To identify which of 9 crystals that contain lithium has an electronic permittivity of 3.872 within 0.100, we calculate the candidates one at a time with r2SCAN+D4 in the unnamed plane-wave code.

For each candidate, the band gap is known from earlier calculations and appears in the table below.

```
candidate  structure  band gap (eV)
Li4HN         I4_1/a            2.5
LiMg2InS4      I-42m            3.3
LiH2N            I-4            3.9
Li3SI             R3            4.1
LiInSe2        I-42d            2.1
NaLi3F4        Pm-3m            9.0
LiAlSe2        I-42d            3.5
Li3N          P6/mmm            1.5
LiF        rock salt           10.4
```

Among crystals that contain lithium, a larger band gap mostly goes with a lower electronic permittivity in earlier results. We use this trend to choose the next candidate.

We start with LiF, whose electronic permittivity comes out at 1.995. Since the result is too low, the next candidate has a smaller band gap. For Li3SI (4.1 eV), we obtain 3.857. This crystal is the one sought, and the search ends.